**Target band gap for MoTeSe (P-6m2): a search over biaxial strain in the (0001) plane**

At which biaxial strain in the (0001) plane does the band gap of MoTeSe (P-6m2) come to 0.595 eV, within 0.003 eV? Calculations with PBE+D3(BJ), run in VASP, are used to settle this. The available settings are 0, +0.5, +1 and +1.5 %, and runs at any other setting are not possible.

The search begins at +1 %, where the calculation gives 0.501 eV.

As the result is too low and the direction of change is not yet known, the workflow tries 0 % next and obtains 0.593 eV. Since the result falls inside the tolerance, the search is complete after two runs.